# Biaxial strain in the (001) plane and the volume per atom of Ga2AsP (Pmn2_1)

The target was a volume per atom of 21.74 Å³, within 0.05 Å³, for Ga2AsP (Pmn2_1), to be reached by choosing the biaxial strain in the (001) plane. The calculations were done with PET-OMat-S in UPET. The calculations could be set up only at the following settings: -2, -1, 0, +1 and +2 %.

The first run, at 0 %, gave 22.27 Å³.

At this point the result was too high. It is known that stretching a crystal usually gives it more volume, so the search moved to -2 %. This gave 21.75 Å³. The result matched the target of 21.74 Å³ within the tolerance, and no further runs were made.